The task is to find the strain along [100] under uniaxial stress that brings the density of Hf2CN (C2/m) to 13.59 g/cm³. A deviation of up to 0.01 g/cm³ is accepted. We use PBEsol in Quantum ESPRESSO 7.5. We can compute results at -3, -2, -1 and 0 %, and at no other setting.

At -3 %, the first run yields 13.65 g/cm³.

The value so far is too high. It is known that stretching a crystal usually lowers its density. The next run therefore used -2 % and gave 13.58 g/cm³.

This matches the target within the tolerance, so the search ends after two runs.

The runs suggest, by interpolation, that 13.59 g/cm³ is reached exactly at about -2.14 %.